The pressure of CdI2 (CdI2 type) as the uniaxial strain along z is varied

In this exercise we ask at which uniaxial strain along z the pressure of CdI2 (CdI2 type) reaches 0.77 GPa, within 0.06 GPa. We answer the question with PBEsol calculations in the unnamed code. The set of possible settings is fixed: runs can be made at -3, -2, -1.5, +0.5, +1, +1.5, +2, +2.5 and +3 %, but not at any other value.

A first run at +1 % gives a value of -0.20 GPa.

Since the value is too low and stretching a crystal lowers the pressure in it, there is no need to test settings on the other side. The next run, at -1.5 %, produces 0.34 GPa.

A linear estimate from the last two runs puts the target at roughly -3.49 %. The nearest setting available is -3 %, which gives 0.77 GPa.

That is close enough to the target of 0.77 GPa, and the search stops after three runs.